Exercise: tuning the volume per atom of CrMoO6 (Amm2) through the biaxial strain in the (001) plane

The task is to find the biaxial strain in the (001) plane that brings the volume per atom of CrMoO6 (Amm2) to 14.24 Å³, within 0.02 Å³. Each run is a calculation with PET-OMAD-S in UPET 0.3.1. Only the settings 0, +1.2, +2.4 and +3.6 % are available for the calculations.

Step 1: run at 0 %. The value is 13.75 Å³. We have a value that is too low. It is known that stretching a crystal usually gives it more volume. That points the search toward +2.4 %. With +2.4 % we obtain 14.06 Å³. The linear estimate is +3.8 %. Of the available settings, +3.6 % is nearest. It yields 14.24 Å³. This lies within the tolerance, so we are done.

The table that follows repeats each run described above. The runs are given in the order in which they were made.

```
strain (%),volume per atom (Å³)
0,13.75
2.4,14.06
3.6,14.24
```